The target is a volume per atom of 21.86 Å³ for AlSb (R-3m), with a tolerance of 0.10 Å³. The pressure is varied between runs, each calculated with r2SCAN in the unnamed plane-wave code. At settings other than 0, 2, 4 and 8 GPa, no runs could be done.

The calculation at 8 GPa serves as a starting point and gives 20.29 Å³. It is known that pressure lowers the volume per atom. With the current value too low, the search therefore moves to 4 GPa, where the result is 21.26 Å³. A straight line through the last two runs reaches the target at about 1.5 GPa. The nearest available setting is 2 GPa, which gives 21.87 Å³. The result therefore agrees with the target of 21.86 Å³ within the tolerance, and no further run is needed.